Which of 15 films that contain strontium has a surface energy of 0.35 J/m², within 0.02 J/m²? I calculated the surface energy with PET-OMat-S in UPET, one candidate at a time.

The table below lists the mean nearest-neighbour distance for every candidate, taken from earlier calculations.

```
candidate         crystal structure    film  mean nearest-neighbour distance (Å)
SrS(001)                  rock salt   9.0 Å                               2.9969
SrGe2(11-20)              CdI2 type  10.3 Å                               2.7878
Sr2InPO6(110)                 Fm-3m  10.9 Å                               1.9578
SrAl4(100)                   I4/mmm   6.6 Å                               2.8052
Sr3P4(010)                     Fdd2  12.9 Å                               2.5904
SrSi2(110)                 I4_1/amd   7.8 Å                               2.5983
Sr2SeS(110)                  P4/mmm   9.3 Å                               3.0370
SrLaPd4As4(010)                C2/m   8.6 Å                               2.6375
SrAl2In2(100)                  Imm2   4.7 Å                               2.8961
SrAlCdSi2(11-20)               P3m1   8.6 Å                               2.6730
Sr2ZrTiO6(100)                 I4/m   5.7 Å                               2.0347
SrAuSi3(100)                   I4mm   6.6 Å                               2.6460
SrBrF(100)                   P4/nmm   6.3 Å                               2.6851
SrNiO2(001)                    Cmcm   5.6 Å                               2.0519
SrZnGaPt(11-20)                 R3m   4.4 Å                               2.6767
```

Earlier results offer a useful hint for films that contain strontium. Those with a larger mean nearest-neighbour distance mostly have a lower surface energy, so I chose with that in mind.

The first candidate is SrSi2(110), and its surface energy comes out as 0.65 J/m².

The result is above the target, so I picked SrS(001), whose mean nearest-neighbour distance is larger at 2.9969 Å. It gives 0.38 J/m².

That is too high, so next comes a crystal with a larger mean nearest-neighbour distance: Sr2SeS(110), with 3.0370 Å. It gives 0.35 J/m².

So this is the crystal the search was meant to find.